Which of 11 crystals of space group R3m has a maximum zone-centre phonon frequency without LO shift of 327 cm⁻¹, within 10 cm⁻¹? The maximum zone-centre phonon frequency without LO shift is calculated for one candidate at a time with PET-OMat-S in UPET 0.3.1. From earlier calculations, the candidates have the following mean nearest-neighbour distances.

| candidate | mean nearest-neighbour distance (Å) |
|---|---|
| TiCoNiSi3 | 2.3438 |
| CaAl4As4Se | 2.5132 |
| Hf2Ti2CN3 | 2.1990 |
| MgMnAs2 | 2.4319 |
| AlIn6Sb3As4 | 2.6982 |
| Ga4InSb3P2 | 2.5256 |
| AlGa4P4N | 2.2496 |
| Ga4In3P7 | 2.4294 |
| SrTiNi2Bi2 | 2.6195 |
| Al5Ga2N7 | 1.9108 |
| CoPt2IrSi8 | 2.4011 |

In earlier results for crystals of space group R3m, those with a larger mean nearest-neighbour distance mostly showed a lower maximum zone-centre phonon frequency without LO shift. Candidates are chosen with this in mind.

The first calculation, of AlGa4P4N, yields 563 cm⁻¹. The value is too high. Ga4InSb3P2 is calculated next, because its mean nearest-neighbour distance of 2.5256 Å is larger. The result is 332 cm⁻¹. This meets the target of 327 cm⁻¹ within the tolerance, so the crystal is the one looked for.